This search aims to identify, among 12 point defects in crystals that contain titanium, one whose defect formation energy equals 3.7 eV within 0.2 eV. The defect formation energy of each candidate is computed individually with MACE-MPA-0 in MACE.

The following table gives, for each candidate, the outward shift of the neighbours taken from earlier calculations.

| candidate | crystal structure | defect | mean outward shift of neighbours (Å) |
|---|---|---|---|
| BaSr2Ti3O9 | P4/mmm | O vacancy (site 1 of 4), cell of 29 atoms | 0.12 |
| TiNbAl5Cu | P4/mmm | Nb-on-Ti antisite, cell of 32 atoms | 0.01 |
| TiAl6W | P4/mmm | W-on-Ti antisite, cell of 32 atoms | 0.00 |
| ZrTiPt2Sn2 | R3m | Sn vacancy (4-fold site), cell of 23 atoms | 0.02 |
| ZrTi5N6 | C2/m | N vacancy (next to 5 Ti and 1 Zr), cell of 35 atoms | 0.08 |
| TiC | zinc blende | Ti vacancy, cell of 31 atoms | 0.61 |
| Ba2TiTaO6 | P4/mmm | O vacancy (next to 1 Ta and 1 Ti), cell of 29 atoms | 0.04 |
| Ti4Ni3IrSi4 | Pm | Ni vacancy (site 1 of 3), cell of 23 atoms | −0.14 |
| HfTi2CN2 | Imm2 | Hf vacancy, cell of 29 atoms | 0.05 |
| TiTaC2 | R-3m | Ti vacancy, cell of 27 atoms | 0.08 |
| TiTaNbC3 | P2/m | Nb-on-Ta antisite, cell of 24 atoms | 0.01 |
| ZrTi3N4 | Pm-3m | Zr-on-Ti antisite, cell of 32 atoms | 0.07 |

Earlier results for point defects in crystals that contain titanium show that those with a larger outward shift of the neighbours mostly have a higher defect formation energy. This guides the choice of candidates.

For the Hf vacancy in HfTi2CN2, the first candidate, the result is 4.9 eV. As the value is too high, a candidate with a smaller outward shift of the neighbours is selected, namely the W-on-Ti antisite in TiAl6W, with 0.00 Å. Its result is 0.9 eV. Joining the last two results by a straight line places the target near an outward shift of the neighbours of 0.04 Å. Among the candidates left, the O vacancy in Ba2TiTaO6 (0.04 Å) is the closest, and its calculation yields 6.4 eV. Because the result lies above the target, the choice falls on a crystal with a smaller outward shift of the neighbours, namely the Nb-on-Ti antisite in TiNbAl5Cu (0.01 Å). The calculated value is 0.1 eV. Because the result lies below the target, the choice falls on a crystal with a larger outward shift of the neighbours, namely the Sn vacancy in ZrTiPt2Sn2 (0.02 Å). The calculated value is 3.6 eV. The crystal thus meets the target of 3.7 eV, and the search concludes.